Question: which of 9 crystals that contain caesium has a mean nearest-neighbour distance of 3.705 Å, within 0.070 Å? The mean nearest-neighbour distance is calculated for one candidate at a time with r2SCAN+D3(BJ) in GPAW. For guidance, the table gives the already known mean atomic mass of every candidate.

```
candidate,structure,mean atomic mass (u)
Cs3AuTe,P6_3/mmc,144.7
CsMgBiH6,P3m1,41.4
CsBr,CsCl type,106.4
CsTlF2,P4/mmm,93.8
Cs2GeF6,Fm-3m,50.3
CsPbIF2,P4/mmm,101.0
CsBe2BO3F2,R32,27.5
CsPbI3,cubic perovskite,144.2
Cs2SnF6,Fm-3m,55.4
```

Among crystals that contain caesium, a higher mean atomic mass has mostly gone with a larger mean nearest-neighbour distance in earlier results, and the search uses this as a guide.

Run 1: CsMgBiH6, with 1.935 Å. That is too low, so a crystal with a higher mean atomic mass is next: CsPbI3, with a mean atomic mass of 144.2 u. It gives 3.404 Å. Since the result falls short, Cs3AuTe is chosen for its higher mean atomic mass of 144.7 u. Result: 3.696 Å. Target of 3.705 Å met. This crystal is the one the search was after.